Among 10 crystals that contain gallium, I searched for one whose density is 6.11 g/cm³ to within 0.20 g/cm³. Each candidate was calculated separately with PBEsol in VASP 6.6.1.

Below, each candidate is shown with its mean atomic mass, known in advance.

```
candidate	mean atomic mass (u)
AlGa7Bi8 (P-4m2)	136.7
AlGa2In3P6 (P31m)	58.1
TaGaP (P-62m)	93.9
GaIn3O6 (Pm)	51.0
Mn3GaCo3Pb (P4mm)	77.3
GaInB2N4 (I-4)	32.8
ScGa2 (P6/mmm)	61.5
Ga4As3F3 (Cm)	56.1
Li2AlGaO4 (Pmn2_1)	21.8
AlGaTeS2 (Pmm2)	57.7
```

To choose among the candidates, I rely on earlier results for crystals that contain gallium, which show that those with a higher mean atomic mass mostly have a higher density. My first calculation was for AlGaTeS2. It gave 3.83 g/cm³. Since the value falls short of the target, I took TaGaP, whose mean atomic mass is higher at 93.9 u. The result was 10.12 g/cm³. By a linear estimate from the last two results, the target corresponds to a mean atomic mass near 70.8 u. The closest candidate left is Mn3GaCo3Pb, at 77.3 u. It gave 9.88 g/cm³. Since the value exceeds the target, I took AlGa2In3P6, whose mean atomic mass is lower at 58.1 u. The result was 4.24 g/cm³. From a straight line through the last two results, the target lies at a mean atomic mass of about 64.5 u. The run for ScGa2, the nearest remaining candidate at 61.5 u, gave 5.97 g/cm³. This crystal is the one I was looking for.